## Tuning the mean nearest-neighbour distance of TiSe2 (CdI2 type) by biaxial strain in the (0001) plane

This section determines, by PBE+D3(BJ) calculations in VASP, the biaxial strain in the (0001) plane for which the mean nearest-neighbour distance of TiSe2 (CdI2 type) is 2.534 Å, within 0.001 Å. The admissible settings for a run are limited to -1, -0.5, 0, +0.5 and +1 %.

The first run, at 0 %, gives 2.541 Å. At this stage the result was too high. It is known that stretching a crystal usually moves its atoms apart. Accordingly, the search moved to −1 %, where the calculated value was 2.534 Å. This result lies within the tolerance, and the search ended.